Finding the pressure at which GaInSb2 (R3m) reaches a target minimum optical phonon frequency

To find the pressure that gives GaInSb2 (R3m) a minimum optical phonon frequency of 36.0 cm⁻¹ (within 0.9 cm⁻¹), I ran a series of MACE-MPA-0 calculations in MACE. Of all the settings one might want, only 0, 2, 4 and 8 GPa can actually be computed.

A first run at 0 GPa comes out at 41.2 cm⁻¹. The first run used a setting at one end of the range, and its value came out too high. That leaves only the settings on one side, so the next run uses 2 GPa. It gives 36.6 cm⁻¹. That counts as a match for the target, and the search is finished after two runs.